Identifying a crystal with a prescribed minimum direct gap among crystals that contain zinc

We searched among 12 crystals that contain zinc for one with a minimum direct gap of 1.52 eV, within 0.10 eV, calculating the minimum direct gap with PBE in VASP for one candidate at a time. Earlier calculations provide the mean nearest-neighbour distance for each candidate, and these values are collected in the following table.

| candidate | structure | mean nearest-neighbour distance (Å) |
|---|---|---|
| LaZnAgAs2 | P3m1 | 2.713 |
| ZrTiZn2O6 | R3 | 1.981 |
| Mg2Zn4SeS5 | P3m1 | 2.394 |
| LaZnNO | P4/nmm | 2.255 |
| MgZnGe4O10 | Amm2 | 1.886 |
| Li2Zn2AsP | R3m | 2.511 |
| ZnF2 | fluorite | 2.201 |
| Sr2ZnWO6 | P2_1/c | 2.079 |
| CaZnTe2 | R-3m | 2.996 |
| Mg2Zn3Hg3S8 | P3m1 | 2.440 |
| MgZnCl4 | I4_1/amd | 2.737 |
| Zn4CdTe2S3 | R3m | 2.433 |

For crystals that contain zinc, a larger mean nearest-neighbour distance has mostly been found alongside a smaller minimum direct gap in earlier results, which informed the order in which candidates were examined.

For the first candidate, ZrTiZn2O6, we obtain a minimum direct gap of 3.29 eV.

The value exceeds the target, and we therefore selected Mg2Zn3Hg3S8, whose mean nearest-neighbour distance of 2.440 Å is larger. Its calculation gives 0.43 eV.

A straight line through the last two results puts the target at a mean nearest-neighbour distance of about 2.265 Å. Of those left, LaZnNO comes nearest (2.255 Å), and it gives 1.55 eV.

With agreement within the tolerance, this crystal is the one sought, found after three runs.